This section identifies which of 9 crystals that contain vanadium has an elastic constant C33 of 410.0 GPa, within 10.0 GPa. The elastic constant C33 is calculated for one candidate at a time with SevenNet-l3i5 in SevenNet 0.13.0.

Each candidate's volume per atom has been determined in earlier calculations. The values are as follows.

```
candidate  structure  volume per atom (Å³)
ZrVC             R3m                 13.96
Ti4VCN4          R3m                  9.56
V2Mn2SiGe       P4mm                 12.97
Zr3VMo2N6       P3m1                 11.19
ZrVN2          P-3m1                 10.82
TaNbVC3         P3m1                 10.68
TaV2MoCN3       P3m1                  9.91
TiTa2V2C5     I4/mmm                 10.30
ZrVB2         P4/mmm                 12.66
```

In earlier work on crystals that contain vanadium, crystals with a larger volume per atom were mostly found to have a lower elastic constant C33. The search uses this tendency to select candidates.

1. The first candidate is TaNbVC3, with an elastic constant C33 of 453.0 GPa.
2. As the result exceeds the target, the next candidate has a larger volume per atom. This is Zr3VMo2N6, at 11.19 Å³, which gives 576.1 GPa.
3. With Zr3VMo2N6, the result moves away from the target, which shows that the volume per atom is not all that counts. The search is continued. A result above the target calls for a crystal with a larger volume per atom. The next candidate, ZrVB2 (12.66 Å³), gives 423.5 GPa.
4. Following a straight line through the two most recent results leads to a volume per atom near 12.79 Å³. The next candidate is therefore V2Mn2SiGe, at 12.97 Å³, giving 404.1 GPa.

This crystal thus meets the target of 410.0 GPa within the tolerance and ends the search after four runs.